The aim here is to find the pressure at which Ta3VO10 (Pm) has a mean nearest-neighbour distance of 1.858 Å, within 0.001 Å. The mean nearest-neighbour distance was calculated with LDA in VASP. Runs could be performed only at 0, 3, 6 and 9 GPa.

Starting at 6 GPa, we obtain 1.853 Å. At this point the value is too low. It is known that pressure usually brings the atoms closer together. Following this, we chose 0 GPa, which gives 1.867 Å. Fitting a straight line to the last two points gives an estimate of about 3.9 GPa. The next run is at the nearest available setting, 3 GPa, and gives 1.859 Å. This is within the tolerance of the target, and the search ends here.